## Screening crystals that contain indium for band gap

The aim is a crystal among 12 crystals that contain indium whose band gap is 1.9 eV, within 0.1 eV. The band gap is obtained with PBE in VASP for one candidate after another. Below, each candidate is listed with its known mean atomic mass.

| candidate | structure | mean atomic mass (u) |
|---|---|---|
| Al2GaIn4Sb7 | R3m | 102.5 |
| Al3InSb4 | P-43m | 85.4 |
| Al6InSb7 | R3m | 80.6 |
| InIr | CsCl type | 153.5 |
| AlGaIn2O6 | P-6m2 | 42.2 |
| Al3InAs2P2 | Pm | 50.9 |
| Al2GaInN4 | I-4 | 36.8 |
| In2B2As3P | Fmm2 | 63.4 |
| AlGa2In3P6 | P3m1 | 58.1 |
| Sr2InAgO4 | P4/mmm | 57.7 |
| LaInO3 | Pnma | 60.3 |
| AlGa2In3Sb6 | P3m1 | 103.5 |

Earlier data on crystals that contain indium show that the band gap is mostly smaller where the mean atomic mass is higher. This holds for crystals that contain indium and directs the search.

1. A first calculation for AlGa2In3P6 yields 0.5 eV.
2. Too low, so the search moves to a lower mean atomic mass. Al2GaInN4, with 36.8 u, gives 1.9 eV.

This crystal satisfies the target, and no further candidates are needed.